WMo2 (Fmmm): adjusting strain along [010] under uniaxial stress to reach a chosen uniaxial stress

At which strain along [010] under uniaxial stress does the uniaxial stress of WMo2 (Fmmm) come to -7.267 GPa, within 0.700 GPa? We answer this with EAM runs in LAMMPS. The only settings we can calculate are -2, -1, +1 and +2 %.

We start at -1 % and get -3.442 GPa.
So far the value is too high, and more stretching needs more tensile stress. This points to -2 % as the next setting. It gives -6.904 GPa.
That is within the tolerance. The search takes two runs in total.